The task is to find the biaxial strain in the (0001) plane at which the volume per atom of MgSiN2 (P3m1) reaches 11.278 Å³, within 0.010 Å³. We answer this with PBE calculations in Quantum ESPRESSO. Calculations are available only at the following settings: 0, +0.5, +1 and +1.5 %.

We start at +1.5 % and obtain 11.362 Å³. The next run uses +0.5 %. It was chosen because the value so far is too high and because stretching a crystal usually gives it more volume. The result is 11.186 Å³.

A straight line through the last two runs reaches the target at about +1.02 %. The nearest setting available is +1 %, which gives 11.274 Å³. This meets the target within the tolerance, and the search is complete after three runs.